Ga3In2As3P2 (Imm2): finding the pressure for a given band gap

We seek the pressure at which Ga3In2As3P2 (Imm2) has a band gap of 1.07 eV (tolerance 0.02 eV). The band gap is calculated with r2SCAN, using VASP 6.6.1. The crystal structures had previously been relaxed with PBEsol. Calculations can only be run at the following settings: 0, 1, 2 and 4 GPa.

At 0 GPa the result is 0.78 eV. Since the first run was already at an end of the range and came out too low, all remaining settings lie on one side. 2 GPa is next and gives 0.95 eV. A straight line through the last two runs reaches the target at about 3.4 GPa. The nearest available setting is 4 GPa, which gives 1.08 eV. This is within the tolerance of the target, so the search ends here.